**Searching crystals that contain bismuth for one with the wanted volume per atom**

Here is how I searched 8 crystals that contain bismuth for a volume per atom of 24.50 Å³, to within 0.40 Å³. Each candidate was calculated separately with PET-OMat-S+D3(BJ) in UPET 0.3.1. These are the candidates, each with its known mean atomic mass:

```
candidate          mean atomic mass (u)
InBi3S6 (R-3m)                     93.4
BiSbTe2Se (Pm)                    133.0
Bi2SbAsS4I4 (Pm)                  104.2
NbBiBr8 (C2/m)                     94.1
CdSiBi2 (I-42d)                   139.6
Ba3BiN (P6_3/mmc)                 127.0
Bi4TeSe2S3 (Cm)                   121.8
Li2NbBiO6 (R-3)                    41.2
```

Among crystals that contain bismuth, a higher mean atomic mass has mostly gone with a larger volume per atom in earlier results. I let that steer which candidate to try.

I began with NbBiBr8 and found a volume per atom of 32.51 Å³. Too high. Next I took Li2NbBiO6, whose mean atomic mass is lower (41.2 u), and got 11.43 Å³. As the last result was too low, the search moved to a higher mean atomic mass and took InBi3S6 (93.4 u), giving 24.63 Å³. So this is the crystal I was looking for, and I stopped after three runs.